# Finding the biaxial strain in the (001) plane that gives Zr3NbO8 (P-4m2) a chosen mean nearest-neighbour distance

For Zr3NbO8 (P-4m2), we look for the biaxial strain in the (001) plane at which the mean nearest-neighbour distance equals 2.047 Å within 0.001 Å. Each run uses PET-OMAD-S in UPET. We can run the calculation only at -3, -2, -1 and 0 %.

The first run, at 0 %, gives 2.057 Å. The value so far is too high. Since stretching a crystal usually moves its atoms apart, the next run moves to -2 %, which gives 2.038 Å. A straight line through the two latest runs meets the target near -1.1 %. The closest setting on offer is -1 %. It returns 2.047 Å. The result is close enough to the target of 2.047 Å, so no further run is needed.